**Searching crystals of space group P3m1 that contain iridium for a wanted density of states near the Fermi level**

We looked for a crystal with a density of states near the Fermi level of 1.119 states/eV per atom, give or take 0.030 states/eV per atom, among 13 crystals of space group P3m1 that contain iridium. Candidates were calculated one by one with PBE in VASP. The volume per atom of every candidate is already known from earlier calculations:

<table>
<tr><th>candidate</th><th>volume per atom (Å³)</th></tr>
<tr><td>NiIrRu2</td><td>13.37</td></tr>
<tr><td>Fe2NiIr</td><td>12.50</td></tr>
<tr><td>Co2NiIr</td><td>12.13</td></tr>
<tr><td>Al3PtIr</td><td>16.05</td></tr>
<tr><td>NiCu2Ir</td><td>12.67</td></tr>
<tr><td>CuAgIrMo</td><td>15.19</td></tr>
<tr><td>CuAgPtIr</td><td>15.02</td></tr>
<tr><td>Ir3Mo7</td><td>15.46</td></tr>
<tr><td>Pt2IrMo3Si3</td><td>17.01</td></tr>
<tr><td>Al3CoNiIr</td><td>12.66</td></tr>
<tr><td>Pt2Ir2SiGe</td><td>15.65</td></tr>
<tr><td>CoCuAgIr</td><td>14.03</td></tr>
<tr><td>Co7Ir3</td><td>12.32</td></tr>
</table>

Earlier results for crystals of space group P3m1 that contain iridium show that those with a larger volume per atom mostly have a lower density of states near the Fermi level. This helps decide which candidate to try next.

We start with Ir3Mo7, which gives 0.950 states/eV per atom. That is too low, so next comes a crystal with a smaller volume per atom: CuAgPtIr, at 15.02 Å³. It gives 1.117 states/eV per atom. This crystal is the one we were after, and the search ends.